The question addressed was at what pressure the basal-plane Drude plasma energy of Al3Pt2 (P-3m1) would be 6.22 eV, with a tolerance of 0.01 eV. It was answered by a series of PBEsol calculations in VASP 6.6.1. No settings other than 0, 5, 10 and 20 GPa could be used for the runs.

A first calculation was carried out at 0 GPa and gave 5.92 eV. Since the first run already lay at an end of the range and fell below the target, the remaining choices lay on a single side. The search moved to 5 GPa, where the result was 6.01 eV. Drawing a straight line through the two most recent results gave an estimate of about 16.7 GPa. At 20 GPa, the nearest setting available, the value was 6.21 eV. This met the target of 6.22 eV within the tolerance, and no further runs were made.

The runs described above are listed below in the order in which they were made.

```
pressure (GPa)  basal-plane Drude plasma energy (eV)
0                                               5.92
5                                               6.01
20                                              6.21
```